Here we search 13 crystals that contain germanium for one with a formation energy of -0.330 eV/atom, accepting a deviation of 0.080 eV/atom. The calculations, made one candidate at a time, use LDA in SIESTA 5.4.2.

For every candidate the mean atomic mass is already known, as listed in the following table.

```
candidate,mean atomic mass (u)
ZrSi4Ge5 (R3m),56.7
HfVSiGe (Pmm2),82.5
Sc2Ge2S5 (P-3m1),43.9
Ge3Sn (P-4m2),84.1
Cs2Ge2Br3Cl3 (Cm),75.7
ZnGeO3 (C2/m),37.2
Sc4GeTe7 (P-3m1),95.5
In2Ge2O7 (C2/m),44.3
Mg4SiGeO8 (P3m1),23.3
Zr3Ta3Ge2C4 (P3m1),84.2
Ge3SnTe4 (Pmmm),105.9
PdIrGe (P6_3/mmc),123.8
Ge2SeS (P4/mmm),64.1
```

It helps to know a trend seen in earlier results for crystals that contain germanium: a higher mean atomic mass usually comes with a higher formation energy. We rely on this trend when picking candidates.

1. To begin with, we calculate Zr3Ta3Ge2C4 and find a formation energy of 0.007 eV/atom.
2. The result lies above the target. We therefore turn to Cs2Ge2Br3Cl3, which has a lower mean atomic mass of 75.7 u, and obtain -1.626 eV/atom.
3. A linear estimate from the last two results suggests a mean atomic mass of roughly 82.4 u. Among those left, HfVSiGe is the nearest, at 82.5 u. Its result is -0.347 eV/atom.

This crystal therefore meets the target of -0.330 eV/atom, and the search is complete. It took three runs.